The aim is to identify one of 8 crystals that contain niobium with a transverse speed of sound of 2.831 km/s, accurate to 0.070 km/s, and PET-OMat-S calculations in UPET 0.3.1 are carried out candidate by candidate.

Previous calculations have established the mean nearest-neighbour distance for each candidate, and the table that follows gathers these results.

```
candidate    structure  mean nearest-neighbour distance (Å)
NbSi3C4           P3m1                               1.9300
NbW4              Fmmm                               2.7512
Ta3Nb            Fm-3m                               2.8740
Nb3V3Fe2           R3m                               2.5960
Ti2NbVCr2N6       P3m1                               2.0857
ZrHfNbNiSi4         P1                               2.4807
Nb4Sn3          I4/mmm                               2.9382
Zr3Hf2NbN6        P3m1                               2.2646
```

The choice of candidates was guided by earlier results for crystals that contain niobium, in which a larger mean nearest-neighbour distance is mostly accompanied by a lower transverse speed of sound.

The search starts with Ta3Nb, for which the calculation gives 1.360 km/s. Since the target is undershot, the next candidate is ZrHfNbNiSi4, whose mean nearest-neighbour distance is smaller at 2.4807 Å, and it returns 2.886 km/s. This value matches the target of 2.831 km/s within the tolerance, so this crystal is the one sought.